At which pressure does the volume per atom of SrTiO3 (cubic perovskite) reach 11.33 Å³, to within 0.04 Å³? Calculations with r2SCAN in VASP 6.6.1 are used to find out. The choice of settings is limited to 0, 4, 8, 12 and 16 GPa, and no further values can be calculated.

We begin at 4 GPa, which gives 11.75 Å³.

The current value is too high. It is known that pressure lowers the volume per atom, so the appropriate next step is 12 GPa, for which the value is 11.34 Å³. The result falls within the tolerance, so no further runs are needed. In all, two runs were made.